Goal: find the strain along [001] under uniaxial stress at which La4NiO8 (Cmmm) has a uniaxial stress of -0.75 GPa, give or take 0.10 GPa. Method: r2SCAN in VASP. The settings we could run are -1, -0.5, +0.5 and +1 %. Nothing in between was computed.

At -1 % the result is -1.46 GPa.

The value so far is too low. Since more stretching needs more tensile stress, the next run goes to -0.5 %, which gives -0.71 GPa.

Good enough. The search ends here, after two runs in total.

If one wanted exactly -0.75 GPa, interpolation points to about -0.527 %.